A search was undertaken among 13 crystals that contain sulfur for a minimum direct gap of 5.6 eV, within 0.1 eV. Candidates are treated individually, with revPBE in FLEUR. Prior to these calculations, the crystal structures had been relaxed with PBEsol.

The known values of mean atomic mass for the candidates are collected in the table below.

| candidate | structure | mean atomic mass (u) |
|---|---|---|
| BeS | zinc blende | 20.54 |
| TaCu3S4 | P-43m | 62.48 |
| CdS | NiAs type | 72.23 |
| NaBiS2 | R-3m | 74.02 |
| Pb2SeS | P4/mmm | 131.36 |
| MgHgS2 | P-4m2 | 72.25 |
| Ga4TeSeS2 | Pm | 68.70 |
| Cd4Te2SeS | P3m1 | 101.98 |
| Pb8Se5S3 | P2/m | 134.29 |
| Pb2SeS | R-3m | 131.36 |
| SnSeS | R3m | 76.58 |
| Hg2SnPb2S5 | R3m | 109.46 |
| LiAgS2 | Pnnm | 44.73 |

Among crystals that contain sulfur, earlier results indicate that a higher mean atomic mass mostly goes with a smaller minimum direct gap. The selection of candidates is guided accordingly.

The first candidate is TaCu3S4, whose minimum direct gap comes out as 2.4 eV. The result lies below the target. Accordingly, BeS was selected, whose mean atomic mass of 20.54 u is lower. Its calculation yielded 5.7 eV. This crystal is therefore the one sought, and the search is concluded after two runs.